This section searches 17 crystals that contain aluminium for a Young's modulus of 139.4 GPa, with a tolerance of 9.0 GPa. The Young's modulus is calculated for each candidate in turn, with PET-OMAD-S in UPET 0.3.1. The candidates and their formation energy, as found in earlier calculations, are as follows.

```
candidate,formation energy (eV/atom)
AlGa5As6 (Cm),-0.33
AlBN2 (P3m1),-1.06
Al3Ga2Sb2As2P (Cm),-0.26
Al5Ru (Pmmm),-0.23
TiNbAl4 (Amm2),-0.35
Al6Sb5As (Pm),-0.16
TiAl2Ru3 (P4/mmm),-0.71
AlInHgSe4 (I-4),-0.55
BaAl2C2 (P-3m1),0.01
Al3W2 (I4/mmm),0.09
AlSnBrN2 (I-4m2),-0.23
Al2AsP (Ima2),-0.49
Y2Sc3AlN6 (Cm),-1.75
AlAs (NiAs type),-0.26
Al2PN (Pmn2_1),-0.78
Al4RhIr3 (Im-3m),-0.97
ZrAlAu (half-Heusler),-0.59
```

Earlier results for crystals that contain aluminium show that those with a higher formation energy mostly have a lower Young's modulus. This guides the choice of the next candidate.

For the first candidate, Al4RhIr3, the result is 284.0 GPa. Since the value is too high, the search turns to a higher formation energy, choosing Al5Ru (-0.23 eV/atom). It gives 137.3 GPa. That matches the target of 139.4 GPa, and the search stops with this crystal.